Determination of the pressure that gave HgSe (rock salt) the wanted Fermi velocity

The task was to find the pressure at which the Fermi velocity of HgSe (rock salt) reached 6.8 ×10⁵ m/s, within 0.1 ×10⁵ m/s. This was determined with r2SCAN calculations in VASP. Runs were restricted to 0, 1.5, 3, 4.5 and 6 GPa.

The starting point was 1.5 GPa. The result was 6.3 ×10⁵ m/s.

The result fell short of the target, and a single run did not show which way to go. A second run at 0 GPa gave 6.1 ×10⁵ m/s.

That step was in the wrong direction. A run at 4.5 GPa on the opposite side followed and returned 6.6 ×10⁵ m/s.

A straight-line estimate through the last two results gave roughly 6.3 GPa. Rounded to the nearest available setting, 6 GPa, this yielded 6.8 ×10⁵ m/s.

This satisfied the target value, 6.8 ×10⁵ m/s, within the tolerance. The search was stopped after four runs.